At which share of S replaced by Se does the lattice parameter b of VReS4 (single layer) reach 5.4383 Å, within 0.0100 Å? We answered this with calculations using LDA in SIESTA 5.4.2. The available runs are restricted to 0, 25, 50, 75 and 100 %, and intermediate settings were not computed.

A first calculation at 100 % yields 5.6074 Å. With the first run at an extreme setting giving too high a value, there was only one way to go, and 75 % was run next, giving 5.5255 Å. The last two runs, joined by a straight line, suggest roughly 48 %, and the nearest setting we could use, 50 %, yields 5.4398 Å. The target, 5.4383 Å, is thus reached within the tolerance after three runs, and the search ends.